Goal: find which of 10 crystals that contain oxygen has an effective electron mass of 0.790 mₑ, within 0.020 mₑ. Candidates are calculated one at a time with LDA in FLEUR. Relaxation of the structures was done earlier, with r2SCAN. The band gap of each candidate is known from earlier calculations:

```
candidate	structure	band gap (eV)
ZrSnO3	P4mm	1.305
ScAlO3	cubic perovskite	1.416
ThO2	fluorite	4.340
LaLuSc2O6	P-3m1	3.000
NbVAg2O6	Fm-3m	0.334
ZrO2	fluorite	3.244
LaAlO3	R-3c	3.782
TiO2	fluorite	1.019
Sr2ScNbO6	Fm-3m	2.709
HfO2	fluorite	3.606
```

Among crystals that contain oxygen, a larger band gap has mostly gone with a larger effective electron mass in earlier results, and the choice follows this.

1. Run 1, NbVAg2O6: 0.266 mₑ.
2. The value falls short, so we choose a larger band gap. Sr2ScNbO6, with 2.709 eV, gives 0.569 mₑ.
3. This is too low, so next is a crystal with a larger band gap: HfO2, with 3.606 eV. It gives 0.794 mₑ.

This crystal is therefore the one looked for. Search complete after three runs.